A sequence of runs with r2SCAN in GPAW is carried out to identify the share of Si replaced by Ga at which the lattice parameter a of Si (C2/m) equals 14.0384 Å within 0.0200 Å. The settings considered here are restricted to 0, 3.12, 6.25 and 12.5 %.

The first run, at 0 %, yields 13.8558 Å. The first calculation used the setting at one end of the range and gave a value below the target. The search was accordingly restricted to the remaining side, where 3.12 % yielded 13.9450 Å. A linear estimate from the last two runs places the target near 6.4 %. The closest setting available is 6.25 %, and it yields 14.0461 Å. The result is therefore sufficiently close to the target of 14.0384 Å, and no further runs were needed.